Which of 14 crystals of space group P-4m2 reaches an elastic constant C44 of 43.6 GPa, within 1.0 GPa? We answer this with PET-OMAD-S+D3(BJ) in UPET 0.3.1, calculating one candidate at a time.

Each candidate already has a mean nearest-neighbour distance from earlier calculations. The table collects these values.

| candidate | mean nearest-neighbour distance (Å) |
|---|---|
| GaAlAs2 | 2.4310 |
| GaInAs2 | 2.4868 |
| GaAlSb2 | 2.6234 |
| AlIn3P4 | 2.4596 |
| In2AsP | 2.5503 |
| AlB3P4 | 2.0090 |
| Mg2SeS | 2.4596 |
| AlGa3P4 | 2.3361 |
| GaAlP2 | 2.3399 |
| AlGa2In3As6 | 2.4865 |
| Be2TeS | 2.1948 |
| Al2SbAs | 2.5046 |
| Ga2AsP | 2.3638 |
| Al2AsP | 2.3780 |

Earlier results for crystals of space group P-4m2 show that those with a larger mean nearest-neighbour distance mostly have a lower elastic constant C44. This guides the choice among the candidates.

We start with In2AsP, whose elastic constant C44 comes out as 37.8 GPa. Too low, so we choose GaInAs2, whose mean nearest-neighbour distance is smaller at 2.4868 Å. Its result is 38.5 GPa. A linear estimate from the last two results places the target near a mean nearest-neighbour distance of 2.0242 Å. The closest remaining candidate is AlB3P4, at 2.0090 Å, which yields 84.0 GPa. The last two results, joined by a straight line, point to a mean nearest-neighbour distance of about 2.4332 Å. Of the candidates left, GaAlAs2 lies closest with 2.4310 Å. It gives 49.3 GPa. That is too high, so the next candidate has a larger mean nearest-neighbour distance: AlIn3P4, at 2.4596 Å. It gives 43.8 GPa. That matches the target of 43.6 GPa within the tolerance, and the search ends after five runs.